Find the biaxial strain in the (0001) plane at which GaAlP2 (P3m1) has a strain normal to the plane of 0.48 %, within 0.09 %. The runs use GFN1-xTB in tblite. The available settings are limited to -2, -1, +1 and +2 %.

The first run, at -2 %, gives 0.90 %. Because a crystal that is stretched in a plane usually gets thinner across it, a result that is too high calls for +1 % next. It gives -0.45 %. A linear estimate gives about -1.1 %. The nearest setting that can be run is -1 %. It gives 0.43 %. This lies within the tolerance, so the search ends after three runs.